### A search over share of B replaced by Al for a target volume per atom of BN (wurtzite)

We want to find the share of B replaced by Al at which the volume per atom of BN (wurtzite) reaches 8.092 Å³, within 0.200 Å³. To answer this, we run calculations with PET-MAD-S 1.6+D3(BJ) in UPET. The calculations are possible at 0, 25, 50, 75 and 100 % and at no other setting.

We start at 25 % and obtain 6.969 Å³. Because the result is too low and one run gives no direction, we add a run at 75 %, which yields 9.174 Å³. The last two runs suggest, by a straight line, that the target lies at about 50 %. We therefore run at 50 %, the closest available choice, and get 8.027 Å³. The search stops here, with three runs in total, because this value matches 8.092 Å³ closely enough.